Using GPAW 26.7.0 with HSE06@PBE, several runs were made to find the biaxial strain in the (10-10) plane at which La2SeO2 (P-3m1) has a minimum direct gap of 3.974 eV, allowing a difference of 0.006 eV. For the relaxation of the crystal structures, PBEsol was used, a different method from the one behind these values. Calculations can only be carried out at the following settings: -0.5, 0, +0.5 and +1 %.

The search starts at +0.5 %, where the result is 3.910 eV.

This is too low, and one run alone does not show which way to go, so a second run is made at +1 %. It gives 3.848 eV.

Following a straight line through the last two points, the target should be reached at about -0.02 %. At 0 %, the closest setting available, the result is 3.971 eV.

Since this lies within the tolerance, no further runs are needed.